# Search for the biaxial strain in its plane that gives MoTeSe (single layer) a target minimum direct gap

At which biaxial strain in its plane does MoTeSe (single layer) have a minimum direct gap of 1.007 eV? A deviation of up to 0.010 eV is accepted. The search uses PBEsol calculations run in GPAW. No runs can be made at settings other than 0, +1.2, +2.4 and +3.6 %.

At 0 %, the first run gives 1.249 eV.

Run 1 used the outermost setting. The value was above the target. Settings past this end do not exist. The search therefore continues inward with +1.2 %. This run gives 1.184 eV.

A straight line through the last two runs reaches the target at about +4.5 %. The nearest available setting is +3.6 %. It gives 1.008 eV.

This value is within the tolerance around the target of 1.007 eV. The search is complete after three runs.